Among 12 crystals of space group R-3c that contain oxygen, the target is a minimum direct gap of 4.24 eV to within 0.20 eV. Calculations use G0W0@PBE in VASP and treat one candidate at a time. The structures had been relaxed with PBE before these calculations. Known values of mean atomic mass for all candidates:

| candidate | mean atomic mass (u) |
|---|---|
| ScBO3 | 20.8 |
| CdCO3 | 34.5 |
| AlBO3 | 17.2 |
| ZnCO3 | 25.1 |
| Al2O3 | 20.4 |
| GaBO3 | 25.7 |
| InBO3 | 34.7 |
| TeO3 | 43.9 |
| LiNbO3 | 29.6 |
| Ga2O3 | 37.5 |
| LaAlO3 | 42.8 |
| YAlO3 | 32.8 |

For crystals of space group R-3c that contain oxygen, earlier results indicate that the minimum direct gap is mostly smaller where the mean atomic mass is higher. The choice of candidates follows this trend. Candidate 1, YAlO3, yields 7.09 eV. Since the value is above the target, the next candidate has a higher mean atomic mass: TeO3 at 43.9 u, giving 2.47 eV. Joining the last two results by a straight line gives a mean atomic mass of roughly 39.6 u. Among those left, Ga2O3 is nearest at 37.5 u. It yields 4.30 eV. With this result the crystal in question is found, after three runs.